To find which of 11 crystals of space group P4/nmm that contain fluorine has an effective hole mass of 0.38 mₑ within 0.04 mₑ, I calculated the effective hole mass for one candidate at a time with PBEsol in VASP 6.6.1. For each candidate, the minimum direct gap is known from earlier work. The table lists them.

| candidate | minimum direct gap (eV) |
|---|---|
| BaAuTeF | 0.616 |
| SrClF | 5.728 |
| BaCuTeF | 0.858 |
| BaLiTeF | 2.550 |
| BaCdPF | 1.047 |
| SrCdSbF | 0.699 |
| PbIF | 1.802 |
| SrAgSF | 1.220 |
| SrAgTeF | 1.327 |
| BaAgTeF | 1.569 |
| SrCdF4 | 3.822 |

What helps in picking candidates is that, for crystals of space group P4/nmm that contain fluorine, earlier results mostly pair a larger minimum direct gap with a larger effective hole mass. First up is SrAgSF, with an effective hole mass of 0.74 mₑ. To bring the value down, the next candidate needs a smaller minimum direct gap. That is BaAuTeF, with 0.616 eV, which gives 0.36 mₑ. So this crystal is the one, found after two runs.